Out of 11 crystals of space group Fm-3m that contain oxygen, we look for one with a volume per atom of 14.053 Å³, within 0.090 Å³, and compute the volume per atom one candidate at a time with SevenNet-l3i5 in SevenNet. Here is the mean atomic mass for all the candidates, known before we begin:

```
candidate,mean atomic mass (u)
Ba2ZnWO6,62
Mg2HfTiO6,37
CaLaRu2O6,48
Sr2TiPbO6,53
BaSrHf2O6,68
Sr2NbAlO6,39
Y6Al2O,67
ZnRePb2O6,76
ScTaSn2O6,56
TaPb2AsO6,77
Sr2ZrFeO6,42
```

We lean on a trend from earlier results. In crystals of space group Fm-3m that contain oxygen, the ones with a higher mean atomic mass mostly show a larger volume per atom, and that tells us where to look.

We start with Sr2TiPbO6, and its volume per atom comes out at 13.941 Å³.

The result is below the target, so we go for a higher mean atomic mass. With ScTaSn2O6, at 56 u, we get 13.646 Å³.

With ScTaSn2O6, we move further from the target instead of closer. So mean atomic mass doesn't decide everything, and we go on. Since we're below the target, we try Ba2ZnWO6, with its higher mean atomic mass of 62 u. It gives 14.073 Å³.

That matches what we want, so this crystal is our answer.